Which of 11 crystals of two elements has an elastic constant C44 of 283.1 GPa, within 5.0 GPa? The elastic constant C44 is calculated with MACE-MPA-0 in MACE, one candidate at a time.

The table lists the volume per atom for each candidate, taken from earlier calculations.

| candidate | structure | volume per atom (Å³) |
|---|---|---|
| CoAg3 | P-6m2 | 16.4 |
| InNi | CsCl type | 15.6 |
| PtRu5 | P-3m1 | 14.3 |
| TaB2 | I4_1/amd | 9.1 |
| NbZn2 | cubic Laves | 15.2 |
| FeGe2 | P4/mmm | 14.5 |
| Mg2Pb | antifluorite | 27.5 |
| TaCu | WC type | 15.2 |
| MoSn2 | P6_222 | 19.6 |
| GaPt3 | Cu3Au type | 15.3 |
| TaMo2 | CdI2 type | 16.4 |

For crystals of two elements, earlier results show that the elastic constant C44 is mostly lower when the volume per atom is larger, so the next candidate is chosen with that in mind. The search starts with Mg2Pb, which gives 16.2 GPa. The result is too low. Next is PtRu5, whose volume per atom is smaller at 14.3 Å³, and it gives 157.0 GPa. Since the value is too low, TaB2 follows, with its smaller volume per atom of 9.1 Å³. The result is 282.2 GPa. It is therefore the crystal that was sought, and no further candidates need checking.